# Tuning the mean nearest-neighbour distance of Hf5C2N3 (R-3m) through the biaxial strain in the (0001) plane

Our task concerns Hf5C2N3 (R-3m). We look for the biaxial strain in the (0001) plane at which its mean nearest-neighbour distance is 2.281 Å, within 0.002 Å. The calculations use MACE-MPA-0 and run in MACE. Only the following settings can be chosen for a run: -2.4, -1.2, 0, +1.2 and +2.4 %.

Let us start with 0 %. The result is 2.269 Å. The current value is too low. Here the physics helps, since stretching a crystal usually moves its atoms apart. The next setting is therefore +2.4 %. It gives 2.292 Å.

From the last two runs, a linear estimate gives about +1.3 %. The nearest available setting is +1.2 %. It yields 2.280 Å. With 2.280 Å at +1.2 %, we are within the tolerance. So +1.2 % is our result. The search needed three runs.